We are looking among 11 crystals that contain neodymium for one with a maximum atomic spin moment of 2.98 μB, to within 0.01 μB. Each candidate is calculated separately with PBE in VASP 6.6.1.

The following table collects the mean nearest-neighbour distance of the candidates from earlier calculations.

| candidate | mean nearest-neighbour distance (Å) |
|---|---|
| LiNd2AgAs4 (P-4m2) | 2.81 |
| NdO (rock salt) | 2.52 |
| SrNdTaZnO6 (F-43m) | 2.16 |
| NdNi2Ge2 (I4/mmm) | 2.55 |
| NdSn2Pb (P4/mmm) | 3.41 |
| NdFeSi (P4/nmm) | 2.54 |
| LaNdO3 (P3m1) | 2.40 |
| NdGaO3 (cubic perovskite) | 2.10 |
| KNdO2 (R-3m) | 2.52 |
| NdNiO3 (cubic perovskite) | 2.05 |
| NdTaZnPbO6 (F-43m) | 2.16 |

Among crystals that contain neodymium, a larger mean nearest-neighbour distance mostly goes with a larger maximum atomic spin moment, according to earlier results. This tells us where to look first.

We begin with NdSn2Pb and obtain 3.15 μB. Too high. The next candidate is NdNi2Ge2, with a smaller mean nearest-neighbour distance of 2.55 Å, and it gives 3.08 μB. The result is above the target. We move to a smaller mean nearest-neighbour distance and pick SrNdTaZnO6 (2.16 Å), which gives 2.98 μB. That is within the tolerance, so this is the crystal we were looking for.